Finding the biaxial strain in the (0001) plane at which Al3SbAs2 (P3m1) attains a chosen minimum direct gap

I sought the biaxial strain in the (0001) plane at which the minimum direct gap of Al3SbAs2 (P3m1) reaches 0.85 eV within 0.01 eV, using r2SCAN calculations in VASP. Calculations can be carried out only at the following settings: -1, -0.5, 0, +0.5 and +1 %.

I started the search at 0 %, which gave 0.81 eV.

With the result below the target and no direction yet known, I tried −1 % next, which gave 0.89 eV.

A linear estimate from the last two runs places the target near −0.50 %. I therefore ran at −0.5 %, the closest setting available, and obtained 0.85 eV.

This lies within the tolerance around the target of 0.85 eV, so I ended the search after three runs.